**A target formation energy among crystals of three elements**

The search looks among 16 crystals of three elements for one with a formation energy of -2.51 eV/atom, within 0.10 eV/atom. Each candidate is calculated in turn with LDA in SIESTA.

Each candidate's mean atomic mass is known beforehand, as listed below.

| candidate | structure | mean atomic mass (u) |
|---|---|---|
| Ca3SnTe4 | Pm-3m | 93.7 |
| SiGe5P8 | Pm | 45.6 |
| TaAsCl | P-6m2 | 97.1 |
| Zn2HgS3 | R3m | 71.3 |
| InAgSe2 | I4_1/amd | 95.2 |
| Mg3CdO4 | Amm2 | 31.2 |
| CdPbS2 | Cm | 95.9 |
| CuAuSn2 | Imm2 | 124.5 |
| Ga2Ge3Se6 | R3m | 75.6 |
| NbWS4 | Cm | 67.5 |
| PtIrGe2 | Pmn2_1 | 133.1 |
| ZrTi2N3 | C2/c | 38.2 |
| CdCoTe2 | R3m | 106.6 |
| HfSiO4 | Ima2 | 45.1 |
| TiMoSi4 | F222 | 42.7 |
| Ti3TaSe8 | P-3m1 | 79.7 |

Among crystals of three elements, a higher mean atomic mass mostly goes with a higher formation energy, according to earlier results. The search made use of this.

The search starts with TaAsCl. The result is -0.68 eV/atom.

This exceeds the target. ZrTi2N3 is chosen next, since its mean atomic mass of 38.2 u is lower. The result is -2.37 eV/atom.

From the last two results, a linear estimate gives a mean atomic mass of about 33.3 u. The next candidate is Mg3CdO4, with 31.2 u. It gives -2.49 eV/atom.

This crystal is therefore the one sought.